Aim of this experiment: find the biaxial strain in the (001) plane that brings the in-plane stress of AlP (zinc blende) to 0.662 GPa (tolerance 0.100 GPa). Method: LDA, as implemented in GPAW 26.7.0. Keep in mind that calculations are possible at -1, -0.5, +0.5 and +1 % and at no other settings.

We begin with +1 %, which yields 1.261 GPa. Known from physics: more stretching needs more tensile stress. With the current value too high, the search moves to +0.5 % and obtains 0.641 GPa. Since this value is within the tolerance, we stop here, after two runs.